### Locating a prescribed maximum zone-centre phonon frequency without LO shift within crystals of the WC type

There are 9 crystals of the WC type to choose from. We look for one with a maximum zone-centre phonon frequency without LO shift of 109.7 cm⁻¹, within 10.0 cm⁻¹, calculating one candidate at a time with MACE-MPA-0 in MACE. The mean atomic mass of every candidate is already known. The table lists it.

| candidate | mean atomic mass (u) |
|---|---|
| TiCu | 55.71 |
| AlAg | 67.43 |
| NbN | 53.46 |
| HfS | 105.28 |
| TaN | 97.48 |
| ErLu | 171.12 |
| MnFe | 55.39 |
| VN | 32.47 |
| RuW | 142.45 |

Among crystals of the WC type, a higher mean atomic mass has in earlier results mostly gone together with a lower maximum zone-centre phonon frequency without LO shift. The search draws on this tendency. We begin with TiCu, which gives 226.2 cm⁻¹. The result exceeds the target. We therefore turn to TaN, whose mean atomic mass of 97.48 u is higher. Its value is 446.6 cm⁻¹. Against the rule of thumb, TaN lies further from the target than before. The mean atomic mass is therefore not the only influence. The search goes on. The next candidate, RuW, has a higher mean atomic mass of 142.45 u, since the last result was too high. It gives 103.4 cm⁻¹. This lies within the tolerance. This crystal is the one that was sought.